The question is at which biaxial strain in the (010) plane the density of In2TeSe (Fmmm) reaches 6.09 g/cm³, within 0.01 g/cm³. I answered it with SCAN+rVV10 calculations in VASP. Runs are only possible at -2.25, -1.5, -0.75 and 0 %, so I'll stick to those.

First I tried 0 %. That gives 6.03 g/cm³.

The result so far is too low, and stretching a crystal usually lowers its density. That points to -1.5 %, and the run there gave 6.15 g/cm³.

Fitting a straight line to the last two points puts the target near -0.75 %, so I ran the closest available setting, -0.75 %, and got 6.09 g/cm³.

This is close enough to 6.09 g/cm³, so no further runs were needed.